**Finding the biaxial strain in the (001) plane that gives ThCr2Si2 (I4/mmm) the volume per atom we want**

The question here is at which biaxial strain in the (001) plane the volume per atom of ThCr2Si2 (I4/mmm) reaches 17.349 Å³, within 0.030 Å³. We'll answer it with PET-OMat-S calculations in UPET. Keep in mind that the choices are 0, +1, +2 and +3 %. We can't do a run at any other setting.

First try: 0 %, which gives 17.204 Å³.

So far the result is too low. The physics helps here: stretching a crystal usually gives it more volume. Following that, we pick +2 %, which comes out at 17.523 Å³.

A linear estimate based on the last two runs says about +0.9 %. The nearest setting we have is +1 %, giving 17.357 Å³.

That lands inside the tolerance around the target of 17.349 Å³, so we stop.